## Identifying, among films that contain selenium, a crystal with a given minimum direct gap

The question is which of 9 films that contain selenium has a minimum direct gap of 2.043 eV, within 0.070 eV. The minimum direct gap is calculated with PBEsol in VASP, one candidate at a time.

The mean nearest-neighbour distance of each candidate is known from earlier calculations and is listed in the following table.

```
candidate          crystal structure                   film  mean nearest-neighbour distance (Å)
NaLiSb2Se4(010)                   Cm                 11.5 Å                                2.619
Zn2CdSeS2(11-20)                P3m1                  5.9 Å                                2.338
Hg2SeS(110)                        –  9 Å, S at the surface                                2.525
Ag4TeSe(010)                      Pc                  4.3 Å                                2.527
Zn3SeS2(11-20)                   R3m                  5.8 Å                                2.290
Cd2SnTeSe2(11-20)              P-3m1                  4.2 Å                                2.650
ZnCd2Te2Se(11-20)               P3m1                  4.4 Å                                2.573
MgZnSeS(11-20)                   R3m                 10.0 Å                                2.370
InAgSe2(11-20)                  R-3m                  7.9 Å                                2.455
```

For films that contain selenium, earlier calculations indicate that the minimum direct gap is mostly smaller where the mean nearest-neighbour distance is larger. The search made use of this.

1. The search begins with Hg2SeS(110), which gives 0.555 eV.
2. Too low a value calls for a smaller mean nearest-neighbour distance, so Zn2CdSeS2(11-20), with 2.338 Å, follows and gives 2.009 eV.

This crystal is therefore the one that was sought, and the search ended there.